The question is at which biaxial strain in the (0001) plane the density of InBSbN (P3m1) equals 6.28 g/cm³, to within 0.03 g/cm³. It is answered by PBEsol calculations carried out in VASP. Runs are available only at the following settings: -1.2, 0, +1.2 and +2.4 %.

Starting at 0 %, the result is 6.33 g/cm³. As stretching a crystal usually lowers its density, a value that is too high indicates on which side to continue. The next run uses +2.4 % and yields 6.08 g/cm³. A setting between 0 % and +2.4 % is required, so the next run is at +1.2 %. The value obtained is 6.20 g/cm³. Between 0 % and +1.2 %, two neighbouring settings, the computed value passes through the target of 6.28 g/cm³. Neither run lies within the tolerance, however. The nearest value, 6.33 g/cm³, belongs to 0 %. A linear fit through both results reaches the target at about +0.5 %.